For GaN (zinc blende), the share of Ga replaced by Al is sought at which the mean nearest-neighbour distance comes to 1.9782 Å, with a tolerance of 0.0040 Å. Each run uses PBE as implemented in CP2K 2026.2. The available runs are restricted to the settings 0, 25, 50, 75 and 100 %.

At 75 %, the first run yields 1.9150 Å. As the value is too low and its dependence on the setting is not yet known, the next run is placed at 100 %. It gives 1.9051 Å. The last step led away from the target, so the search turns to the other side, at 50 %, which yields 1.9249 Å.

The last step moved in the right direction but not far enough. The next run, at 25 %, goes further and gives 1.9346 Å. The last step brought the result closer without reaching the target. A further step to 0 % gives 1.9774 Å. The run at 0 % gives 1.9774 Å and thus meets the target of 1.9782 Å, after five runs.